For YTaO4 (P2/c), the question is which pressure gives a lattice parameter b of 5.31 Å, within 0.01 Å. Calculations with SevenNet-0+D3(BJ), run in SevenNet, are used to answer it. The data set covers the settings 0, 5, 10 and 15 GPa and no others.

The search starts at 0 GPa, and the value there is 5.48 Å. Because pressure usually shortens the lattice parameters, a result that is too high tells us which side to search on. The next run uses 10 GPa and gives 5.31 Å. This meets the target within the tolerance, and the search stops after two runs.